Searching crystals that contain magnesium for a target Young's modulus

Here the question is which of 9 crystals that contain magnesium gives a Young's modulus of 28.8 GPa. A deviation of 7.0 GPa is allowed. The Young's modulus is calculated candidate by candidate, using r2SCAN in the unnamed plane-wave code.

For each candidate, the mean nearest-neighbour distance has already been calculated. The values are collected below.

```
candidate          mean nearest-neighbour distance (Å)
MgTe (rock salt)                                 2.975
MgZr2IN3 (P4/mmm)                                2.297
Mg4TiSiO8 (F-43m)                                1.831
YMg (P-6m2)                                      3.334
Mg2SnO4 (spinel)                                 2.000
NaMgP (P4/nmm)                                   2.693
MgZnGe4O10 (Amm2)                                1.857
MgCdHgSe3 (P3m1)                                 2.620
MgCo2O4 (spinel)                                 1.918
```

For crystals that contain magnesium, earlier results link two properties. When the mean nearest-neighbour distance is larger, the Young's modulus is mostly lower. The search follows this trend. The first calculation is for MgZnGe4O10. It gives a Young's modulus of 202.5 GPa. The value is too high. The next crystal, MgTe, has a larger mean nearest-neighbour distance: 2.975 Å. It gives 83.1 GPa. This lies above the target. A larger mean nearest-neighbour distance should help. YMg is taken next, with a mean nearest-neighbour distance of 3.334 Å. The result is 26.0 GPa. This is the crystal we were looking for.